## Progress report: searching crystals of space group P-42m for a chosen formation energy

Using SevenNet-l3i5 in SevenNet, we calculate the formation energy of 11 crystals of space group P-42m one at a time until we find one at -3.1106 eV/atom, within 0.1000 eV/atom.

For each candidate, the volume per atom is known from previous calculations, as listed below.

| candidate | volume per atom (Å³) |
|---|---|
| HfTi3O8 | 10.324 |
| Li2AuAsSe4 | 25.200 |
| Al2GaInN4 | 12.097 |
| Si6GeSn | 22.470 |
| ZrTi3O8 | 10.459 |
| ZrHf3Se8 | 23.980 |
| AlGa2AsN4 | 12.169 |
| Ga2InSbN4 | 14.184 |
| ZrHf3S8 | 20.811 |
| HfNb3O8 | 11.125 |
| ScGa2InN4 | 13.448 |

For crystals of space group P-42m, previous results suggest that the volume per atom and the formation energy tend to rise together: a larger volume per atom mostly means a higher formation energy. The search makes use of this.

Our first calculation was for ZrHf3Se8. Its formation energy is -1.0652 eV/atom. The target lies lower, so we went to a crystal with a smaller volume per atom: ScGa2InN4, at 13.448 Å³, which gives -0.6010 eV/atom. This is a step away from the target. ScGa2InN4 does not follow the rule of thumb, so the volume per atom cannot be the whole story. Since the value is too high, we picked HfTi3O8, which has a smaller volume per atom of 10.324 Å³. The result is -3.0633 eV/atom. This crystal is the one we were looking for, so the search stops here.